Exercise: at which pressure does the volume per atom of RuO4 (C2/c) reach 14.598 Å³, within 0.300 Å³? Calculations with rev-vdW-DF2 in VASP answer this. Only the settings 0, 2, 4 and 6 GPa can be used for runs.

The first run, at 2 GPa, gives 13.702 Å³. Because pressure lowers the volume per atom, a result that is too low calls for 0 GPa next. It gives 15.303 Å³. The search ends without a match: 0 GPa and 2 GPa are neighbouring settings whose results bracket 14.598 Å³, yet both miss the tolerance. Closest is 0 GPa (15.303 Å³). Linear interpolation places 14.598 Å³ at about 0.9 GPa.